ReB2 (P6_3/mmc), transverse strain. Want -0.168 %, within 0.030 %. Will scan strain along [1-100] under uniaxial stress. r2SCAN calculations in VASP. Settings are limited to -2, -1, +1 and +2 %. Other values cannot be run.

First calculation at -2 % gives 0.312 %. The result is too high. From physics, a crystal that is stretched in one direction usually shrinks across it. So the search goes to -1 %. It gives 0.152 %.

By a straight line through the last two points, the target lies at about +1.0 %. The run at +1 %, the closest setting available, gives -0.152 %. This meets the target of -0.168 %. Done after three runs.